Finding the biaxial strain in the (0001) plane at which ZnS (P6_3mc) reaches a target in-plane stress

The in-plane stress of ZnS (P6_3mc) depends on the biaxial strain in the (0001) plane. Using PBE in VASP 6.6.1, we search for the setting that brings it to -1.2 GPa, within 0.2 GPa. Each run must use one of the following settings: -1.6, -0.8, +0.8 and +1.6 %.

A first calculation is made at -1.6 %. The result is -2.5 GPa. It is known that more stretching needs more tensile stress. With the present value too low, the search therefore continues with -0.8 %, and the result is -1.1 GPa. Since this is within the tolerance, the search is complete.